We want the pressure that brings the lattice parameter c of AlGa2AsN4 (P-4m2) to 9.237 Å, with a tolerance of 0.005 Å. To find it, we run calculations with r2SCAN+D4 in the unnamed code at several settings. For this exercise, a calculation can be done at 0, 3, 6, 9 and 12 GPa, but not in between or beyond these values.

As a starting point we take 0 GPa, which gives 9.352 Å. With the result too high, we use a piece of physics: pressure usually shortens the lattice parameters. That puts the next setting at 3 GPa, and the calculation gives 9.316 Å. A straight line through the last two runs reaches the target at about 9.6 GPa. The nearest available setting is 9 GPa, and it gives 9.251 Å. The direction was right, so we continue further, to 12 GPa. The result is 9.226 Å. Here the search runs out of settings. Between the neighbours 9 GPa and 12 GPa the result passes through 9.237 Å, but neither lands within the tolerance. We report 12 GPa as the closest, with 9.226 Å, and note that a straight line between the two results meets the target at about 10.7 GPa.